# Selecting from crystals of space group Fm-3m by longitudinal speed of sound

Among 12 crystals of space group Fm-3m, we look for one with a longitudinal speed of sound of 5.816 km/s within 0.200 km/s, calculating candidates one at a time with PBE in the unnamed plane-wave code. Each candidate's mean atomic mass, already known, is listed in the table.

| candidate | mean atomic mass (u) |
|---|---|
| ZrZnF6 | 33.82 |
| Rb2TaCl6 | 62.73 |
| KScTi2O6 | 27.58 |
| KYHf2O6 | 58.10 |
| KHf2AlO6 | 51.91 |
| Cs2TlMoF6 | 68.01 |
| ZrNiF6 | 32.99 |
| BaSrTi2O6 | 41.67 |
| Cs2WCl6 | 73.60 |
| Fe8CN | 47.28 |
| Cs2TiCl6 | 58.49 |
| MnFePt6 | 160.16 |

Among crystals of space group Fm-3m, a higher mean atomic mass has mostly gone with a lower longitudinal speed of sound in earlier results. The choice is guided by this.

For the first candidate, KScTi2O6, the longitudinal speed of sound is 8.840 km/s. A higher mean atomic mass should lower the result, so Cs2WCl6 (73.60 u) is calculated next, giving 1.944 km/s. A straight line through the last two points gives a mean atomic mass of about 47.76 u. We take Fe8CN, whose mean atomic mass of 47.28 u is nearest among those left, and obtain 4.031 km/s. Since the result is too low, we turn to a lower mean atomic mass and take ZrZnF6 (33.82 u). It gives 5.953 km/s. This is the crystal sought, and the search ends.